Target mean nearest-neighbour distance for HfMoN2 (P-6m2): search over pressure

The aim is to find the pressure at which HfMoN2 (P-6m2) has a mean nearest-neighbour distance of 2.177 Å, to within 0.001 Å. Calculations use PBEsol in VASP. We can run the calculation at 0, 3, 6, 9 and 12 GPa, but not at any other setting.

We start at 0 GPa and obtain 2.189 Å.

The value so far is too high. Since pressure usually brings the atoms closer together, the next run moves to 3 GPa. It gives 2.183 Å.

Drawing a straight line through the last two points gives about 6.0 GPa. The nearest setting we can use, 6 GPa, yields 2.177 Å.

That meets the target of 2.177 Å within the tolerance. The search ends after three runs.